### Finding the wanted formation energy among crystals that contain indium

We search 9 crystals that contain indium for a formation energy of −0.570 eV/atom, with a tolerance of 0.020 eV/atom. Candidates are calculated one by one using PBEsol in VASP 6.6.1.

The table below lists the mean nearest-neighbour distance of each candidate from earlier calculations.

| candidate | structure | mean nearest-neighbour distance (Å) |
|---|---|---|
| Zn2InAgTe4 | I-42m | 2.675 |
| ZnIn2Se4 | I-4 | 2.503 |
| GaInBiAs | Pmm2 | 2.612 |
| In9Pb | C2 | 3.151 |
| In3Ag2Au | Fmm2 | 2.821 |
| Al2InBAs4 | Cm | 2.299 |
| Sc3Al2InN6 | C2 | 2.119 |
| InNiAu2 | I-4m2 | 2.831 |
| In3Sb2As | Imm2 | 2.703 |

The search is guided by earlier results for crystals that contain indium: where the mean nearest-neighbour distance is larger, the formation energy is mostly higher too.

Starting with Sc3Al2InN6, we get −1.375 eV/atom.

Since the value is below the target, the next choice is Zn2InAgTe4, whose mean nearest-neighbour distance is larger at 2.675 Å. The result is −0.303 eV/atom.

The last two results, joined by a straight line, point to a mean nearest-neighbour distance near 2.537 Å. Running ZnIn2Se4, whose mean nearest-neighbour distance of 2.503 Å is the nearest among those left, gives −0.560 eV/atom.

This is the crystal the search was looking for.